NbWTe2Se2 (P3m1): the biaxial strain in the (0001) plane that gives a density of states near the Fermi level of 0.69 states/eV per atom within 0.01 states/eV per atom is sought. Each run uses PBE+D3(BJ) in GPAW 26.7.0. Runs are possible only at -3, -2, -1 and 0 %.

The first calculation, at 0 %, returns 0.57 states/eV per atom. Run one sat at the edge of the available settings and came out too low. With one side left to search, -2 % is next. Result: 0.69 states/eV per atom. Close enough to the target of 0.69 states/eV per atom. Search finished.